Calculations with PBEsol in VASP serve to find the strain along [110] under uniaxial stress that brings the band gap of NaLaHfSnO6 (I-4) to 4.059 eV, to within 0.006 eV. Calculations are available only at -1.6, -0.8, 0, +0.8 and +1.6 %, so the answer must be chosen from these settings.

The search begins at 0 % with a value of 4.020 eV.

With the value below the target and no slope available from one run, a second run is made at −1.6 %, giving 4.056 eV.

This meets the target of 4.059 eV within the tolerance, and no further runs are needed.